Search over share of Ge replaced by Sn for a chosen lattice parameter b of Si5Ge3 (Amm2)

The lattice parameter b of Si5Ge3 (Amm2) was to be brought to 7.8138 Å, within 0.0200 Å, by choosing the share of Ge replaced by Sn. Each run used PBEsol in VASP 6.6.1. Runs were possible only at 0, 33.3, 66.7 and 100 %.

The first run, at 33.3 %, gave 7.9651 Å.

Too high, but one point did not fix the direction. A second run at 66.7 % gave 8.1250 Å.

From a straight line through the last two points, the target lay at about 2 %. A run at the nearest available setting, 0 %, returned 7.8028 Å.

This was close enough to 7.8138 Å to end the search. In total it took three runs.